**Matching a wanted elastic constant C11 among crystals that contain niobium**

The task is to find, among 13 crystals that contain niobium, one with an elastic constant C11 of 369.95 GPa within 10.00 GPa. The elastic constant C11 is calculated with MACE-MPA-0 in MACE 0.3.16, candidate by candidate. For each candidate, the volume per atom from earlier calculations is listed below.

```
candidate   structure  volume per atom (Å³)
ZrNbO4          P-4m2                  11.3
NbCrAlC        P6_3mc                  13.0
NbRuN2           P3m1                  12.4
HfNbN            P3m1                  14.5
Nb4WSi         P4/mcc                  17.4
NbMo7N8          P3m1                  10.1
Ti2NbN3        I4/mmm                  10.0
Zr2HfNbO8        R-3m                  11.1
Nb3AlN4         Pm-3m                  10.7
Hf3Nb2SiN6      P-3m1                  11.0
BaNb2PbO6       Fm-3m                  14.2
Nb2MoCN2        P-6m2                  10.9
TiNbAl2       Heusler                  16.9
```

For crystals that contain niobium, earlier results link a larger volume per atom mostly to a lower elastic constant C11. The next candidate is chosen accordingly. Run 1, ZrNbO4: 314.76 GPa. Below target. The next candidate, Ti2NbN3, has a smaller volume per atom of 10.0 Å³ and gives 456.35 GPa. The last two results, joined by a straight line, point to a volume per atom near 10.8 Å³. Among those left, Nb2MoCN2 at 10.9 Å³ is closest, and it gives 486.15 GPa. The result for Nb2MoCN2 runs against the rule of thumb, showing that volume per atom is not the only factor. We continue. Since the value is too high, we pick Zr2HfNbO8, whose volume per atom is larger at 11.1 Å³. The result is 367.97 GPa. This is the crystal that was looked for, and the search ends.